### Search over biaxial strain in the (110) plane for the target maximum atomic spin moment of TaVTe8 (P422)

This search looks for the biaxial strain in the (110) plane at which the maximum atomic spin moment of TaVTe8 (P422) comes to 0.618 μB, within 0.020 μB, using PBE in GPAW. The search is limited to the settings 0, +1.2, +2.4 and +3.6 %.

Starting at +1.2 %, the calculation gives 0.748 μB. The value lies above the target. A single run gives no direction, so we try +2.4 % next and obtain 0.877 μB. The last two runs, joined by a straight line, point to roughly 0.0 %. At 0 %, the nearest available setting, the result is 0.629 μB. This lies within the tolerance of the target, so the search ends here.